To find the biaxial strain in the (100) plane that brings the volume per atom of SiGeO4 (Cmmm) to 8.68 Å³ (tolerance 0.01 Å³), we ran a series of PET-OMAD-S calculations in UPET. Only the settings -1, -0.5, 0, +0.5 and +1 % are accessible in the present set of runs.

A first calculation at +1 % results in 8.76 Å³. At this stage the result was too high. It is known that stretching a crystal usually gives it more volume, so 0 % was chosen next, giving 8.62 Å³. The linear estimate from the last two runs is about +0.43 %. Choosing the nearest setting, +0.5 %, gives 8.69 Å³. The result agrees with the target of 8.68 Å³ within the tolerance, so the search stopped here.